This search looked for a crystal among 9 single layers that contain sulfur with a minimum direct gap of 1.76 eV, within 0.04 eV. The minimum direct gap was computed one candidate at a time, with rev-vdW-DF2 in VASP. From earlier calculations, the mean nearest-neighbour distance of every candidate was already known. These values are listed below.

```
candidate   mean nearest-neighbour distance (Å)
HfSn2Se5S                                 2.661
Sn2Pb2TeS3                                2.721
W3TeSe2S3                                 2.484
WMoSeS3                                   2.428
WMoS4                                     2.410
Hf3Se5S                                   2.613
Al2Ge2S5                                  2.515
PtSn2S6                                   2.477
Sc2Ge2S5                                  2.598
```

Earlier results for single layers that contain sulfur showed that those with a larger mean nearest-neighbour distance mostly had a smaller minimum direct gap, and this was used to guide the choice of candidates.

I started with Al2Ge2S5, which gave 1.10 eV.

This was too low, so a crystal with a smaller mean nearest-neighbour distance was chosen next: WMoS4, whose mean nearest-neighbour distance was 2.410 Å. It gave 1.77 eV.

This was the crystal that was being looked for, so the search ended.